The question is at which biaxial strain in the (001) plane the maximum zone-centre phonon frequency without LO shift of CsSnI2Br (P4/mmm) reaches 76.42 cm⁻¹, within 0.50 cm⁻¹. Calculations with LDA in GPAW answer it. The set of accessible settings is limited to 0, +0.8, +1.6 and +2.4 %.

At 0 %, the first run gives 78.05 cm⁻¹. The first run used a setting at one end of the range. Its result was too high. Only settings on one side now remain. The next run uses +0.8 %. It gives 76.66 cm⁻¹. This lies within the tolerance. The search ends after two runs.